Calculations with r2SCAN+rVV10, run in VASP, were used to find the biaxial strain in the (0001) plane that brings the mean nearest-neighbour distance of MoSnS4 (P-6m2) to 2.526 Å, allowing a deviation of 0.003 Å. Calculations for this entry are available only at -2.4, -1.2, 0, +1.2 and +2.4 %.

The search begins at +1.2 %, where the result is 2.512 Å. So far the result is too low. It is known that stretching a crystal usually moves its atoms apart, so +2.4 % is the natural next step, and it gives 2.525 Å. The result lies within the allowed deviation from the target, so the search ends after two runs.